Search over 12 crystals of two elements for a formation energy of -1.96 eV/atom, within 0.09 eV/atom. Method: SevenNet-l3i5+D3(BJ). Program: SevenNet 0.13.0. One candidate per run. The volume per atom of each candidate is known from earlier calculations. The table lists them.

```
candidate,volume per atom (Å³)
InN (wurtzite),15.79
CdF2 (P-3m1),13.57
In2O3 (R3m),13.76
OsSe2 (Pnnm),18.27
TiO2 (rutile),10.51
Bi2Se3 (R-3m),28.26
AlSb (zinc blende),29.21
LiN3 (R-3m),10.88
Nb2O5 (Pbam),17.38
InSb (wurtzite),35.09
In2O3 (R-3c),13.04
Ga2O3 (C2/m),10.76
```

For crystals of two elements, volume per atom and formation energy mostly rise together: a larger volume per atom, a higher formation energy. This guides which candidate comes next.

OsSe2 is calculated first. It gives -0.21 eV/atom. Too high. Next is a crystal with a smaller volume per atom, Ga2O3 at 10.76 Å³. Result: -1.92 eV/atom. This is the one that was looked for, with the target of -1.96 eV/atom met.